The runs below search for the biaxial strain in the (11-20) plane that gives Co5Pd (P-6m2) a density of 9.52 g/cm³, allowing 0.02 g/cm³ either way. They were done with MEAM in LAMMPS 22 Jul 2025. The data set contains runs for -2.4, -1.2, 0, +1.2 and +2.4 %, and for no other settings.

Starting at -2.4 %, the calculation gives 9.63 g/cm³. We know that stretching a crystal usually lowers its density. With the value so far too high, the next run is placed at 0 %. It gives 9.40 g/cm³. Drawing a straight line through the last two results puts the target near -1.3 %. The closest setting that can be used is -1.2 %, and it gives 9.52 g/cm³. This is within the tolerance, and the search ends after three runs.

Below, the runs described in this section are gathered in one table, kept in the order in which they were made.

```
strain (%)  density (g/cm³)
-2.4                   9.63
0                      9.40
-1.2                   9.52
```